## Finding the strain along [001] under uniaxial stress that gives Pb6Te2Se3S (Pm) a chosen transverse strain

The task is to find the strain along [001] under uniaxial stress at which Pb6Te2Se3S (Pm) has a transverse strain of -0.439 %, to within 0.090 %. The calculations use PET-OMat-S in UPET. Only the following settings are available for runs: -3, -1.5, +1.5 and +3 %.

The first run, at -1.5 %, gives 0.518 %. At this stage the value is too high. Physics helps with the next step: a crystal that is stretched in one direction usually shrinks across it. We therefore choose +3 %, which gives -0.812 %. From a straight line through the last two points we estimate +1.7 %. The closest setting available is +1.5 %, giving -0.434 %. We have reached the target of -0.439 % within the tolerance, which ends the search.